Which of 13 crystals of four elements has a volume per atom of 26.9 Å³, within 0.5 Å³? The volume per atom is calculated for one candidate at a time, with PBEsol in the unnamed plane-wave code. Already available for all candidates: the mean atomic mass.

| candidate | structure | mean atomic mass (u) |
|---|---|---|
| ScMnBC | P4mm | 31 |
| Mg2Cd3Sn3O8 | C2 | 54 |
| BaSr2Ti3O9 | P-3m1 | 40 |
| Al2In2S5O | C2 | 46 |
| Al3Ga3SbAs5 | P3m1 | 66 |
| VHgPb3P4 | P-43m | 111 |
| GaInAsP | P-4m2 | 73 |
| Al2GaB2As5 | Imm2 | 52 |
| Ta2AlCN2 | Pm | 71 |
| Zn2GaIn3O8 | R-3m | 48 |
| Ba2Mn3As2O2 | I-4m2 | 69 |
| TaAlCuAg | P4mm | 95 |
| LiGaSnS4 | I-4 | 46 |

Known trend for crystals of four elements: mean atomic mass and volume per atom mostly rise together. The choice of candidates follows this.

First: ScMnBC. Result: 10.6 Å³.

That is too low. Next comes a crystal with a higher mean atomic mass: TaAlCuAg, at 95 u. It gives 14.9 Å³.

The value is too low, so the search moves to a higher mean atomic mass. VHgPb3P4 has 111 u, and its result is 26.7 Å³.

This is the crystal that was looked for. The search ends here.